### Finding the biaxial strain in the (100) plane that gives CoNiSi2 (Pmn2_1) a chosen in-plane stress

We seek the biaxial strain in the (100) plane at which CoNiSi2 (Pmn2_1) has an in-plane stress of 1.71 GPa, to within 0.30 GPa, and we use PET-OMat-S in UPET to find it. The calculations cover only the settings -2, -1, +1 and +2 %.

The first run, at +2 %, gives 3.31 GPa.

So far the value is too high. Given that more stretching needs more tensile stress, the search turns to +1 %, where the calculation yields 1.69 GPa.

This meets the target 1.71 GPa within the tolerance and ends the search after two runs.

An interpolation between the runs puts the exact value of 1.71 GPa near +1.01 %.